Target: a band gap of 3.779 eV for ZrHfO4 (P-4m2), within 0.050 eV. Setting to vary: biaxial strain in the (001) plane. Each value is calculated with PBEsol in SIESTA 5.4.2. The setting is limited to a fixed set. It can take -1.2, 0, +1.2 and +2.4 %, and nothing in between.

We start at +2.4 %. The result is 3.638 eV. As the first run was made at an end of the range and fell short, there is just one direction left to explore. Trying 0 % gives 4.128 eV. The linear estimate from the last two runs is about +1.7 %. We take +1.2 %, the closest available setting. The result is 3.888 eV. The neighbours +1.2 % and +2.4 % enclose the target of 3.779 eV. Still, neither result is within the tolerance. The best available setting is +1.2 %, with 3.888 eV. A linear estimate places the target at roughly +1.7 %.